### The strain along [001] under uniaxial stress at which ZrN (rock salt) reaches the wanted maximum zone-centre phonon frequency without LO shift

For ZrN (rock salt), we want a maximum zone-centre phonon frequency without LO shift of 540.92 cm⁻¹ (within 3.00 cm⁻¹) and ask which strain along [001] under uniaxial stress gives it. Calculations with PBE in VASP were used to find out. Our choice was restricted to the settings we could actually run, which were -2.4, -1.6, -0.8 and 0 %.

The first run, at 0 %, gives 477.68 cm⁻¹. The value from the first run, at the extreme setting, was too low. With only one direction left to go, we moved on to −1.6 %. This run gave 518.99 cm⁻¹. A linear estimate based on the last two runs gives about −2.45 %. We ran −2.4 %, as close to that as possible, and obtained 540.39 cm⁻¹. That lies within the tolerance of the target, so no more runs are needed.